Locating a chosen density of states near the Fermi level among films that contain mercury

The task is to find, among 14 films that contain mercury, one whose density of states near the Fermi level is 0.462 states/eV per atom within 0.030 states/eV per atom. Candidates are calculated one by one with PBEsol, using the unnamed code. Each candidate has a mean nearest-neighbour distance known from earlier calculations. These values appear in the following table.

```
candidate           crystal structure                     film  mean nearest-neighbour distance (Å)
AlAuHg(001)                         –   9 Å, Hg at the surface                                2.798
Mg2AgHg3(001)                       –  14 Å, Ag at the surface                                2.845
In3Hg2Sn5Bi5(100)                   –   9 Å, Hg at the surface                                3.112
Cd5HgO6(010)                     C2/m                    5.0 Å                                2.275
Zn3Ga3Au2Hg(10-10)                  –  12 Å, Hg at the surface                                2.660
Mg2CdHg3(001)                       –  14 Å, Cd at the surface                                2.955
Al21Ag5Hg2(11-20)                   –  10 Å, Hg at the surface                                2.737
Hf10Hg2Pd3(100)                     –   8 Å, Hg at the surface                                2.841
Th2Cd3Hg3(0001)                     –  10 Å, Hg at the surface                                3.020
Li4MgHg2Ge(11-20)                 R3m                    4.6 Å                                2.706
MgHg2(001)                       C2/m                    6.8 Å                                3.016
Y4InAgHg2(11-20)                 R-3m                    7.8 Å                                3.095
Th3Cd4Hg2(11-20)                    –   7 Å, Cd at the surface                                3.007
Mg2Hg3Pb(001)                       –  14 Å, Pb at the surface                                2.976
```

Within films that contain mercury, earlier results show the density of states near the Fermi level mostly rising as the mean nearest-neighbour distance does, so that a larger mean nearest-neighbour distance points to a higher density of states near the Fermi level. This guides the selection.

A first calculation, for Cd5HgO6(010), yields a density of states near the Fermi level of 0.312 states/eV per atom. Being too low, the value points to a larger mean nearest-neighbour distance. Accordingly, Li4MgHg2Ge(11-20) (2.706 Å) is calculated next, giving 0.387 states/eV per atom. This is too low, so a crystal with a larger mean nearest-neighbour distance comes next: Al21Ag5Hg2(11-20), with 2.737 Å. It gives 0.440 states/eV per atom. That matches the target of 0.462 states/eV per atom within the tolerance, so this is the crystal that was looked for.